# Matching a desired band gap within a set of crystals that contain oxygen

Our question is which of 13 crystals that contain oxygen has a band gap equal to 3.51 eV, within a tolerance of 0.20 eV. We answer it by calculating one candidate at a time, with B3LYP in VASP 6.6.1. The crystal structures used here had previously been relaxed with PBE. For every candidate the mean atomic mass is already known, as listed in the following table.

| candidate | structure | mean atomic mass (u) |
|---|---|---|
| Bi2SeO2 | I4/mmm | 105.79 |
| SrSn2PbO6 | Pmm2 | 62.82 |
| CsPH2O4 | P2_1/m | 28.74 |
| NaSr3BiO6 | R-3c | 53.71 |
| Ba2TiPbO6 | P4/mmm | 62.57 |
| ZrTi2Pb3O9 | P4mm | 63.50 |
| Zn2GeSnO6 | R3 | 41.81 |
| Mg2Zn3CdO6 | C2 | 37.76 |
| CaSnO3 | cubic perovskite | 41.36 |
| AlFeBi2O6 | R3 | 59.68 |
| HfTiSi2O8 | Immm | 34.21 |
| Cs2AsPH4O8 | Pm | 31.48 |
| ZrPbSeO2 | P4/mmm | 81.88 |

For crystals that contain oxygen, earlier results suggest a simple rule: where the mean atomic mass is higher, the band gap is mostly smaller. We let this rule guide the search.

Our starting candidate is CsPH2O4, whose band gap is found to be 7.10 eV.

Because this is too high, the next run is for ZrPbSeO2, a crystal with a higher mean atomic mass (81.88 u). It yields 2.08 eV.

Assuming a straight line through the two most recent points, the target should correspond to a mean atomic mass of about 66.74 u. We therefore calculate ZrTi2Pb3O9, whose mean atomic mass of 63.50 u is closest, and obtain 3.43 eV.

This crystal meets the target within the tolerance, which concludes the search.